This protocol describes a search for the strain along [1-100] under uniaxial stress at which the uniaxial stress of Hf4Te3Se3S2 (P3m1) equals 0.8 GPa within 0.2 GPa. All runs use PBE+D3(BJ) in VASP 6.6.1. The runs can only be carried out at the following settings: -2, -1, +1 and +2 %.

The starting point is −1 %, with a result of −0.9 GPa. Known from physics: more stretching needs more tensile stress. With the current value too low, the search moves to +2 % and obtains 1.8 GPa. Drawing a straight line through the last two results, we expect the target near +0.9 %. The closest setting we can use is +1 %. It gives 0.9 GPa. With this, the target of 0.8 GPa is met within the tolerance, and the search stops.